Which of the germanium-doped crystals that contain silicon has the wanted change in volume per atom

Among 11 germanium-doped crystals that contain silicon, I searched for a change in volume per atom of 0.409 % within 0.020 %, running PBEsol in the unnamed plane-wave code for one candidate at a time. Earlier calculations give the following distances to the site's neighbours for the candidates:

| candidate | crystal structure | defect | mean distance to neighbours (Å) |
|---|---|---|---|
| MgGa2SiN4 | I-42m | Ge-doped, cell of 40 atoms | 1.9125 |
| Y2Si2O7 | P2_1/m | Ge-doped, cell of 44 atoms | 1.7531 |
| W2Mo3Si3 | Ibam | Ge-doped, cell of 32 atoms | 2.5850 |
| ZnSiSb2 | R3m | Ge-doped, cell of 52 atoms | 2.7174 |
| Hf2Ni2Si3 | Cmcm | Ge-doped, cell of 28 atoms | 2.3615 |
| ZrHfTi2Si4 | P-1 | Ge-doped, cell of 32 atoms | 2.6673 |
| MgCu2SiSe4 | Pmn2_1 | Ge-doped, cell of 32 atoms | 2.3956 |
| LaRhSi | P2_13 | Ge-doped, cell of 24 atoms | 2.3861 |
| Nb2WSi3C6 | P3m1 | Ge-doped, cell of 48 atoms | 2.2022 |
| HfCoNiSi2 | C2/m | Ge-doped, cell of 30 atoms | 2.2987 |
| ZnCu2SiS4 | Pmn2_1 | Ge-doped, cell of 32 atoms | 2.2489 |

Previous results for germanium-doped crystals that contain silicon say that a larger distance to the site's neighbours mostly means a smaller change in volume per atom, at least within this group. The search relies on that.

1. The first run, for Ge-doped Hf2Ni2Si3, gives 0.595 %.
2. The result is too high. Ge-doped MgCu2SiSe4, whose distance to the site's neighbours is 2.3956 Å and so larger, gives 0.799 %.
3. Contrary to the rule of thumb, Ge-doped MgCu2SiSe4 lands further from the target, so more than distance to the site's neighbours matters. Since the value is too high, a larger distance to the site's neighbours is needed. Ge-doped W2Mo3Si3, with 2.5850 Å, gives 0.505 %.
4. Fitting a line through the last two results gives a distance to the site's neighbours of roughly 2.6468 Å. Of the remaining crystals, Ge-doped ZrHfTi2Si4 comes closest with 2.6673 Å, and gives 0.410 %.

This crystal meets the target within the tolerance. Total: four runs.